**WSe2 (P6_3/mmc): finding the biaxial strain in the (0001) plane that gives a target minimum direct gap**

The aim is to find the biaxial strain in the (0001) plane at which the minimum direct gap of WSe2 (P6_3/mmc) reaches 1.35 eV, within 0.01 eV. Calculations with r2SCAN+D3(BJ) in VASP 6.6.1 are used to answer this. Only the settings 0, +0.75, +1.5 and +2.25 % were available for the runs.

A first calculation at 0 % returns 1.61 eV. The opening run sat at one end of the available settings, and the value it produced was too high. The remaining candidates all lie on one side, so +0.75 % comes next. Its result is 1.51 eV. From the last two runs, a linear estimate puts the target at about +1.95 %. The closest setting available is +2.25 %, and there the result is 1.35 eV. This is within the tolerance of the target, so the search ends here.